# Which of the crystals of space group P4mm has the wanted density

Among 10 crystals of space group P4mm, I searched for a density of 8.37 g/cm³ within 0.20 g/cm³, running MACE-MPA-0 in MACE for one candidate at a time.

The table lists the candidates and their mean atomic mass, which is known in advance.

| candidate | mean atomic mass (u) |
|---|---|
| TiIr3Ru3Mo | 128.0 |
| HfNbCr2N2 | 67.2 |
| MnFeNi9Pt | 69.5 |
| BaSrHfTiO6 | 54.7 |
| NiCuPtMo9 | 98.4 |
| BaTiSe3 | 84.4 |
| Mn6ZnHgCN | 62.2 |
| HfTiPb2O6 | 73.7 |
| Zr2HfTiN4 | 58.1 |
| TiTaNbCo9 | 71.0 |

The choice is guided by earlier results for crystals of space group P4mm, where a higher mean atomic mass mostly came with a higher density.

HfTiPb2O6 first: 8.76 g/cm³.

Since the value is too high, a lower mean atomic mass is needed. TiTaNbCo9, with 71.0 u, gives 9.81 g/cm³.

Contrary to the rule of thumb, TiTaNbCo9 lands further from the target, so more than mean atomic mass matters. Since the value is too high, a lower mean atomic mass is needed. BaSrHfTiO6, with 54.7 u, gives 6.66 g/cm³.

Linear estimate from the last two points: mean atomic mass about 63.5 u. Nearest candidate left: Mn6ZnHgCN at 62.2 u. Result: 8.51 g/cm³.

This crystal meets the target within the tolerance. Total: four runs.